### Finding the share of Ag replaced by Pt that gives Ag2Au (C2/c) a wanted density

For Ag2Au (C2/c), we look for the share of Ag replaced by Pt that brings the density to 18.471 g/cm³, within 0.400 g/cm³. Each setting is calculated with r2SCAN, using the unnamed plane-wave code. The available settings are 0, 25, 50, 75 and 100 %. Runs at other values are not possible.

At 25 % the result is 14.929 g/cm³. Too low. One run alone does not tell which way to move, so a second run follows at 0 %, giving 13.164 g/cm³.

The linear estimate from the last two runs is about 75 %. The nearest setting that can be used is 75 %. It gives 18.497 g/cm³. Since this lies within the tolerance, the setting is accepted and the search ends.